At which biaxial strain in the (100) plane does the mean nearest-neighbour distance of Na2PtH4 (I4/mmm) come to 1.8805 Å, within 0.0010 Å? This is answered with PET-OMAD-S in UPET. Values can be obtained at -3, -1.5, 0, +1.5 and +3 %, but not in between.

At 0 %, the first run gives 1.8881 Å. The result so far is too high. Since stretching a crystal usually moves its atoms apart, the next setting is −1.5 %. It gives 1.8801 Å. This lies close enough to the target of 1.8805 Å. The search stops after two runs.